### The lattice parameter c of PbBi2Te4 (I-4m2) as a function of pressure

For PbBi2Te4 (I-4m2), we seek the pressure at which the lattice parameter c comes to 11.91 Å within 0.03 Å, using PBEsol calculations in GPAW 26.7.0. Calculations are available only at 0, 1.5, 3 and 6 GPa, so the answer must be chosen from these settings.

At 0 GPa, the starting point, the result is 12.49 Å. Because pressure usually shortens the lattice parameters, a value that is too high calls for a move to 1.5 GPa. That setting gives 12.32 Å. From a linear estimate based on the last two runs, the target should lie near 5.1 GPa. The run at 6 GPa, the nearest available setting, gives 11.91 Å. The result is within the tolerance, which ends the search after three runs.